The question is at which pressure the density of BaTiO3 (cubic perovskite) reaches 6.043 g/cm³, within 0.010 g/cm³. This is answered by calculations with PBE in VASP 6.6.1. Calculations can be carried out at 0, 2, 4 and 6 GPa only.

The first run, at 0 GPa, gives 5.902 g/cm³.

The value so far is too low. Since pressure raises the density, the next run uses 4 GPa, which gives 6.043 g/cm³.

With this, the tolerance is satisfied and the search was stopped.